# Matching a target substitution energy among cadmium-doped crystals that contain antimony

The question is which of the 11 cadmium-doped crystals that contain antimony reaches a substitution energy of -0.16 eV within 0.03 eV. Each candidate gets its own calculation with PBE in the unnamed plane-wave code. For each candidate, the change in volume per atom is already known from earlier calculations. The values follow.

| candidate | crystal structure | defect | change in volume (%) |
|---|---|---|---|
| In7Sb3As4 | C2 | Cd-doped, cell of 28 atoms | -0.28 |
| InSb | Cmcm | Cd-doped, cell of 24 atoms | -0.28 |
| Al4In4Sb3AsP4 | R3m | Cd-doped, cell of 32 atoms | -0.19 |
| ScGaInSb3 | I4mm | Cd-doped, cell of 30 atoms | -0.54 |
| In3SbAs2 | Pm | Cd-doped, cell of 24 atoms | -0.43 |
| AlGa2In2Sb5 | R3m | Cd-doped, cell of 40 atoms | 0.62 |
| ZnSb2O4 | P4_2/mbc | Cd-doped, cell of 28 atoms | 3.81 |
| Hf6NiSb2 | P-62m | Cd-doped, cell of 27 atoms | 0.04 |
| Ga4In2Sb5P | Pm | Cd-doped, cell of 24 atoms | -0.67 |
| Tl6BiSb5 | P-4m2 | Cd-doped, cell of 24 atoms | -1.25 |
| BaCaSb4 | Pm | Cd-doped, cell of 24 atoms | -0.27 |

For cadmium-doped crystals that contain antimony, earlier results link change in volume per atom and substitution energy. A larger change in volume per atom usually comes with a higher substitution energy. The next candidate is chosen on this basis.

1. The search starts with Cd-doped AlGa2In2Sb5, whose substitution energy is 0.51 eV.
2. That is too high. The next candidate has a smaller change in volume per atom. It is Cd-doped Tl6BiSb5, at -1.25 %, and it gives -0.15 eV.

This crystal is the one sought. No further candidates need checking.